For ScInCu2O4 (C2/m) we ask which biaxial strain in the (010) plane gives a volume per atom of 13.806 Å³ within 0.020 Å³. The answer comes from a series of PBEsol+U calculations carried out in SIESTA 5.4.2. Our choice is restricted to 0, +1, +2 and +3 %, because these are the only settings at which a run can be done.

At +1 %, the starting point, the result is 13.475 Å³. The value so far is too low. Since stretching a crystal usually gives it more volume, the next run uses +2 %, which gives 13.636 Å³. Fitting a straight line through the last two results gives about +3.1 %. The next run is at +3 %, as close as we can get, and it gives 13.804 Å³. That is within the tolerance, and the search ends here.